This search covers 8 point defects in crystals that contain phosphorus. The target is a maximum gap near the Fermi level of 0.275 eV, within 0.010 eV, and each candidate gets its own PBEsol run in SIESTA 5.4.2. The table lists the change in volume per atom of each candidate from earlier calculations.

```
candidate,crystal structure,defect,change in volume (%)
Al2B3PN4,Imm2,16.7% Si,4.15
Cu3PSe4,Pmn2_1,"Si-doped, cell of 32 atoms",0.03
Ga3InP4,P-43m,12.5% Si,0.96
CdP2,Pna2_1,25% Au,-3.54
LiMgP,P-62m,16.7% Te,6.61
Cs2P3,Fmmm,"K-doped, cell of 30 atoms",-1.10
GaInP2,P3m1,"Cd-doped, cell of 36 atoms",0.75
SrLiIn3P4,P-43m,8.33% Cd,-0.14
```

Earlier results show a trend for point defects in crystals that contain phosphorus. A larger change in volume per atom usually comes with a smaller maximum gap near the Fermi level. We choose candidates with this in mind. First candidate: Ga3InP4 with 12.5% Si, with 0.534 eV. Since the result is too high, the next candidate has a larger change in volume per atom: Al2B3PN4 with 16.7% Si, at 4.15 %, giving 0.371 eV. Fitting a straight line to the last two results points to about 6.03 % in change in volume per atom. Among those left, LiMgP with 16.7% Te is nearest with 6.61 %. Its result is 0.281 eV. This crystal is the one we were looking for.